**On the biaxial strain in the (11-20) plane required for a given in-plane stress in Zr2TlC (P6_3/mmc)**

At which biaxial strain in the (11-20) plane does the in-plane stress of Zr2TlC (P6_3/mmc) reach 3.69 GPa, within 0.70 GPa? This was determined by PET-OMAD-S calculations in UPET. The available settings are limited to -3, -1.5, +1.5 and +3 %.

A first calculation at −1.5 % gives a value of −3.92 GPa. So far the value is too low. It is known that more stretching needs more tensile stress. The search therefore continues with +3 %, and the result is 6.36 GPa. The last two runs, joined by a straight line, point to approximately +1.8 %. At +1.5 %, the closest available setting, the value is 3.36 GPa. This result is close enough to the target, within the stated tolerance, and the search ends at this point.

The table below lists each run described above, in the sequence in which it was performed.

```json
[
  {"strain (%)": -1.5, "in-plane stress (GPa)": -3.92},
  {"strain (%)": 3, "in-plane stress (GPa)": 6.36},
  {"strain (%)": 1.5, "in-plane stress (GPa)": 3.36}
]
```